Finding the share of Se replaced by S that gives Zn2TeSe (P3m1) a chosen density

The share of Se replaced by S is varied until the density of Zn2TeSe (P3m1), calculated with Stillinger-Weber in LAMMPS, lies within 0.02 g/cm³ of 5.13 g/cm³. Calculations are available only at 0, 33.3, 66.7 and 100 %.

Starting at 100 %, the value is 4.97 g/cm³. Too low at the end of the range: the first run leaves only one side to search. Running 66.7 % next gives 5.14 g/cm³. The result is within the tolerance, and no further run is needed. Between the runs, exactly 5.13 g/cm³ corresponds to about 68.7 %.